Finding the biaxial strain in the (0001) plane at which Al2O3 (R3m) reaches a set minimum direct gap

For Al2O3 (R3m), find the biaxial strain in the (0001) plane at which the minimum direct gap comes to 4.13 eV within 0.02 eV. Each run is a calculation with LDA in GPAW 26.7.0. Runs can be done only at -0.75, 0, +0.75 and +1.5 %.

To begin, 0 % is tried, giving 4.26 eV. The result lies above the target. To find the direction, a second run is made at +1.5 %: 3.98 eV. Drawing a straight line through the last two results puts the target at about +0.70 %, so +0.75 % is run next and gives 4.12 eV. Since this lies within the tolerance of the target value, no further runs are needed.

For reference, here are all the runs in the sequence in which they were made.

| strain (%) | minimum direct gap (eV) |
|---|---|
| 0 | 4.26 |
| 1.5 | 3.98 |
| 0.75 | 4.12 |